## Setting the lattice parameter c of AuPtSn8 (C222) by adjusting the share of Sn replaced by Ge

At which share of Sn replaced by Ge does the lattice parameter c of AuPtSn8 (C222) reach 6.029 Å, within 0.040 Å? Calculations with PBEsol in VASP answer this. We are restricted to runs at 0, 25, 62.5, 87.5 and 100 %.

A first run is made at 0 %, and it gives 6.432 Å.

Next comes 62.5 %, which gives 6.102 Å. It is chosen because the first run, made at the extreme setting, gave a value that was too high, so only settings on the opposite side are left to try.

From a straight line through the two latest points, the target should be near 76 %. At 87.5 %, the nearest possible setting, we get 5.927 Å.

The closest result is the one for 62.5 %, at 6.102 Å, but it is still outside the tolerance. The target of 6.029 Å lies between the results for the neighbouring settings 62.5 % and 87.5 %, and a straight line between those two results reaches it at about 73 %.